Which of 9 crystals of space group Fm-3m that contain platinum has a transverse speed of sound of 3.07 km/s, within 0.02 km/s? We calculate the transverse speed of sound one candidate at a time with PBEsol in the unnamed code.

Earlier calculations give the mean nearest-neighbour distance of each candidate, listed below.

\begin{tabular}{lr}
\hline
candidate & mean nearest-neighbour distance (Å) \\
\hline
AgPt7 & 2.777 \\
CoPt7 & 2.744 \\
LiPt7 & 2.741 \\
CuPt7 & 2.745 \\
AlPt7 & 2.758 \\
FeNi6Pt & 2.511 \\
Pt7Sb & 2.808 \\
AuPt7 & 2.784 \\
Pt7Sn & 2.801 \\
\hline
\end{tabular}

Earlier results for crystals of space group Fm-3m that contain platinum show that those with a larger mean nearest-neighbour distance mostly have a lower transverse speed of sound, which guides our choice among them.

AgPt7 comes first, and its transverse speed of sound is 2.02 km/s. The result is below the target. Next is FeNi6Pt, with a smaller mean nearest-neighbour distance of 2.511 Å, giving 3.07 km/s. This crystal fits the search, and no further candidates need to be checked.